Among 8 crystals of space group P-4m2 that contain oxygen, I looked for one with a band gap of 1.38 eV within 0.04 eV, calculating the band gap with WC in Quantum ESPRESSO 7.5 for one candidate at a time. Earlier calculations provide the volume per atom for each of the candidates. These values are collected in the table below.

| candidate | volume per atom (Å³) |
|---|---|
| ZnCdO2 | 13.853 |
| LuNbO4 | 10.824 |
| ZrTiO4 | 10.440 |
| ZrHfO4 | 11.037 |
| ScNbO4 | 10.405 |
| NbAlO4 | 9.739 |
| LaNbO4 | 12.409 |
| MgZnO2 | 11.839 |

Earlier results for crystals of space group P-4m2 that contain oxygen show that those with a larger volume per atom mostly have a smaller band gap. I used this trend to guide the choice of candidates.

My first calculation was for MgZnO2, giving 1.87 eV.

This is too high, so I turned to a crystal with a larger volume per atom: LaNbO4, whose volume per atom is 12.409 Å³. It gave 1.36 eV.

This agrees with 1.38 eV within the tolerance, so no further candidates needed to be examined.